### Controlling the volume per atom of In5As4P (Cm) with the biaxial strain in the (001) plane: a worked exercise

The volume per atom of In5As4P (Cm) depends on the biaxial strain in the (001) plane. We look for the biaxial strain in the (001) plane at which it equals 27.463 Å³, within 0.050 Å³. All runs use GFN1-xTB in tblite. Runs are possible only at the settings -4.5, -3, -1.5 and 0 %.

Start with a run at 0 %. This gives 27.758 Å³. The value so far is too high. We know that stretching a crystal usually gives it more volume. This tells us which side to search. The next setting is -3 %, and it gives 27.086 Å³. From the last two points, a straight line predicts the target at roughly -1.3 %. We choose -1.5 %, which is closest. The result is 27.433 Å³. This lies within the tolerance, so we are done.

The table below lists all runs described above. They appear in the order in which they were made.

```
strain (%)  volume per atom (Å³)
0                         27.758
-3                        27.086
-1.5                      27.433
```